The question here concerns MgZnHgTe3 (P3m1): what thickness of a film with (11-20) faces brings its electron affinity to 3.83 eV, give or take 0.03 eV? Calculations with r2SCAN, carried out in the unnamed code, provide the answer. The calculations, however, can only be carried out at 4.5, 6.7, 9 and 11.2 Å, and at no other settings.

A first calculation at 6.7 Å returns 3.60 eV. The result is too low, but a single run leaves the direction open. A second calculation at 4.5 Å gives 3.24 eV. The direction proved wrong, so we go to the other side, to 9 Å, where the result is 3.76 eV. Since the value moved toward the target but fell short, we go on to 11.2 Å and obtain 3.85 eV. This meets the target: at 11.2 Å the result is 3.85 eV, reached after four runs in all.